This part of the work searches over pressure for Na (bcc) until its product of resistivity and mean free path matches 14.35 ×10⁻¹⁶ Ω m² to within 0.20 ×10⁻¹⁶ Ω m², using r2SCAN calculations in the unnamed plane-wave code. Runs are only possible at 0, 2, 4 and 8 GPa.

Starting from 2 GPa, we get 12.57 ×10⁻¹⁶ Ω m². Since the value is too low and one run can't show the direction, we checked 8 GPa as well, which gives 10.60 ×10⁻¹⁶ Ω m². That moved us away from the target, so we turned around and ran 0 GPa, which gives 14.37 ×10⁻¹⁶ Ω m². That result falls inside the tolerance, which completes the search.